The aim is to find the shear strain between [001] and [100] at which Si7Ge8Sn (P-4m2) has a minimum direct gap of 0.442 eV, to within 0.007 eV. Each run uses GLLB-SC in GPAW 26.7.0. Relaxation of the structures was done separately, with PBEsol, before the present calculations. No setting other than 0, +1.5, +3 and +4.5 % is available for a run.

At 0 %, the starting point, the result is 0.577 eV. A value too high at the extreme setting leaves settings on one side only. Of these, +3 % comes next. Its result is 0.503 eV.

A linear estimate from the last two results puts the target near +5.5 %. The closest setting available, +4.5 %, gives 0.442 eV. The target was 0.442 eV. This result is within the tolerance, so no further run is needed.